Using r2SCAN in the unnamed plane-wave code, we search for the biaxial strain in the (001) plane that gives SiGe (P2_1/m) an effective electron mass of 0.266 mₑ, within 0.001 mₑ. At settings other than -2, -1, 0 and +2 %, no runs could be done.

A first run at 0 % results in 0.263 mₑ.

The value is too low. Since a single run does not show the direction, a second run follows at +2 %, giving 0.157 mₑ.

The direction was wrong. A run on the other side, at -2 %, gives 0.287 mₑ.

A straight line through the last two runs reaches the target at about -1.4 %. The nearest available setting is -1 %, which gives 0.266 mₑ.

This is within the tolerance, so the search ended after four runs.